We look for the pressure at which Rb2S (antifluorite) has a minimum direct gap of 3.197 eV. A deviation of up to 0.020 eV is accepted. Each run is an r2SCAN calculation with GPAW 26.7.0. Only the settings 0, 1, 2 and 3 GPa are available for runs.

We start at 1 GPa. The result is 2.916 eV. We are below the target. With one point the direction is unclear, so the next run is at 3 GPa. It yields 3.195 eV. That is close enough to 3.197 eV. We stop after two runs.